This search aimed to find the biaxial strain in the (001) plane that brings the volume per atom of GeNi2O4 (spinel) to 9.96 Å³, within 0.02 Å³. All runs used rigid-ion Morse in LAMMPS 22 Jul 2025. The possible settings were -1.6, -0.8, 0, +0.8 and +1.6 %, and runs were restricted to these.

We started at 0 %, which gave 10.13 Å³. Because stretching a crystal usually gives it more volume and the last result was too high, the next setting followed directly: -1.6 %. Its run gave 9.97 Å³. That result met the target of 9.96 Å³, and no further runs were made.